## Reaching a target strain normal to the plane in LiZnP (half-Heusler) by varying the biaxial strain in the (001) plane

To find the biaxial strain in the (001) plane at which LiZnP (half-Heusler) has a strain normal to the plane of 1.226 %, within 0.100 %, a series of PET-OMAD-S calculations was run in UPET 0.3.1. Runs can be performed at -2, -1, +1 and +2 %, and at no settings in between.

The search begins at +2 %, with a result of −1.080 %. At this point the result is too low. It is known that a crystal that is stretched in a plane usually gets thinner across it. This points the search toward +1 %, where the value is −0.550 %.

According to a straight line through the previous two runs, the target lies at about −2.4 %. At −2 %, the setting closest to this, the calculation gives 1.213 %. The result lies within the tolerance, and the search is complete after three runs.